Of 11 films that contain aluminium, we looked for one with an ionisation energy of 5.171 eV to within 0.030 eV, calculating the ionisation energy with LDA in CP2K for one candidate at a time. The geometries used here came from an earlier relaxation with r2SCAN.

Each candidate's band gap, taken from earlier calculations, is given in the table.

| candidate | crystal structure | film | band gap (eV) |
|---|---|---|---|
| GaAlAs2(100) | Pmn2_1 | 12.2 Å | 0.98 |
| AlN(110) | zinc blende | 4.6 Å | 1.61 |
| AlGaInAs3(10-10) | P6_3mc | 7.1 Å | 0.93 |
| Al2InP3(100) | Imm2 | 7.9 Å | 1.45 |
| Al2GaInN4(010) | Cm | 4.8 Å | 1.02 |
| Al2GaInSbAs3(010) | Cm | 6.2 Å | 0.34 |
| AlGa3PN3(010) | Cm | 8.3 Å | 1.19 |
| Al2Ga2GeO8(001) | C2/m | 22.9 Å | 1.44 |
| ScAlN2(110) | P4/mmm | 19.3 Å | 0.91 |
| Al5SbAs3P(010) | Cm | 8.1 Å | 1.19 |
| Al3Ga2Sb5(11-20) | R3m | 8.7 Å | 0.72 |

For films that contain aluminium, a larger band gap had mostly come with a higher ionisation energy in earlier results, so the search followed that trend.

We started with Al3Ga2Sb5(11-20), which gave 4.902 eV. Since the result was too low, we chose ScAlN2(110), with a larger band gap of 0.91 eV. It gave 3.929 eV. Against the rule, the result for ScAlN2(110) was further from the target. Factors other than the band gap played a part, and the search went on. Since the result was too low, we chose Al2InP3(100), with a larger band gap of 1.45 eV. It gave 5.772 eV. To bring the value down, we picked AlGa3PN3(010), with a smaller band gap of 1.19 eV, and obtained 5.303 eV. Since the result was too high, we chose GaAlAs2(100), with a smaller band gap of 0.98 eV. It gave 5.178 eV. With this result the crystal was identified, and the search was complete.